Calculations with PBEsol, performed in Quantum ESPRESSO, are used to find the biaxial strain in the (001) plane at which Sr3Ru2O7 (I4/mmm) has a maximum atomic spin moment of 0.91 μB, allowing a deviation of 0.03 μB. Calculations are available only at the settings -2.4, -1.6, -0.8 and 0 %.

The initial run is made at -2.4 % and gives 0.36 μB.

The result of the first run, made at an end of the range, is too low. Only settings on one side are left, and -0.8 % comes next, giving 0.55 μB.

The last run came closer but fell short, so the setting is moved further, to 0 %. This gives 0.91 μB.

This meets the target of 0.91 μB within the tolerance, and the search concludes after three runs.